The lattice parameter c of CsSnBr3 (Pnma) depends on the share of Br replaced by Cl. Target: 16.707 Å, tolerance 0.030 Å. Each run is an r2SCAN calculation in the unnamed plane-wave code. The calculations cover 0, 16.7, 58.3, 91.7 and 100 %. No other settings are available.

First run, at 16.7 %: 17.001 Å.

The value is above target. To find the direction, we run at 91.7 %. Result: 16.724 Å. The run at 91.7 % gives 16.724 Å. This is within tolerance. Done in two runs.